At which biaxial strain in the (001) plane does the volume per atom of K4Li2AsP (Amm2) reach 31.2 Å³, within 0.1 Å³? Calculations with PBE in VASP answer this. Calculations are available only at -3, -1.5, 0, +1.5 and +3 %.

Starting at 0 %, the value is 30.1 Å³. The value so far is too low. Since stretching a crystal usually gives it more volume, the next setting is +1.5 %, which gives 30.7 Å³. A linear estimate from the last two runs puts the target near +2.8 %. The closest available setting is +3 %, which gives 31.3 Å³. The result is within the tolerance, and no further run is needed.